**Adjusting biaxial strain in the (001) plane to reach a set minimum direct gap for ZrSiGe2O8 (Cmmm)**

The minimum direct gap of ZrSiGe2O8 (Cmmm) is to be brought to 2.16 eV (tolerance 0.01 eV) by varying the biaxial strain in the (001) plane. Each run uses PBEsol in VASP 6.6.1. Settings that can be run are limited to -1.6, -0.8, 0, +0.8 and +1.6 %.

Run 1, at 0 %, gives 2.13 eV. With the value too low and only one run so far, the next run is at −1.6 %. It gives 2.19 eV. The last two runs, joined by a straight line, put the target near −0.80 %. At −0.8 %, the nearest setting, the result is 2.16 eV. The target was 2.16 eV, and this result is within tolerance. Done.